## Search over biaxial strain in the (0001) plane for a chosen density of AlSb (wurtzite)

Calculations with PBE in GPAW are used to find the biaxial strain in the (0001) plane at which AlSb (wurtzite) has a density of 4.096 g/cm³, within 0.006 g/cm³. The workflow accepts -0.5, 0, +0.5 and +1 % as settings and no others.

The initial run is made at 0 % and gives 4.111 g/cm³. +0.5 % is chosen next because the value is too high and stretching a crystal usually lowers its density. The calculation returns 4.079 g/cm³. Between 0 % and +0.5 % the result passes the target of 4.096 g/cm³, but both values stay outside the tolerance and no further setting is available. The best result is 4.111 g/cm³, at 0 %. A straight line through the two results reaches the target at about +0.23 %.